It was to be determined which of 11 crystals of space group P-4m2 that contain phosphorus has a density of 4.243 g/cm³ within 0.080 g/cm³. Candidates were calculated one after the other using MACE 0.3.16 at the MACE-MPA-0 level.

Known values of the mean atomic mass for the candidates are listed as follows.

\begin{tabular}{lr}
\hline
candidate & mean atomic mass (u) \\
\hline
Nb2AsPO10 & 32.26 \\
In3BP2N2 & 55.65 \\
Al2AsP & 39.96 \\
AlBP2 & 24.93 \\
AlB3P4 & 22.91 \\
Al2Ga2Sb3P & 73.71 \\
Al3BP2N2 & 22.71 \\
Mg2CdAsP & 53.38 \\
Li2Mg2AsP & 28.06 \\
Ni2PCl & 45.95 \\
GaSbP2 & 63.36 \\
\hline
\end{tabular}

In earlier results for crystals of space group P-4m2 that contain phosphorus, candidates with a higher mean atomic mass mostly showed a higher density as well. The search is directed accordingly.

The first candidate was AlBP2, for which a density of 2.626 g/cm³ was obtained.

A result below the target was obtained, so Mg2CdAsP was selected, having a higher mean atomic mass of 53.38 u. The calculation gave 4.199 g/cm³.

This crystal meets the tolerance and is recorded as the result of the search, which required two runs.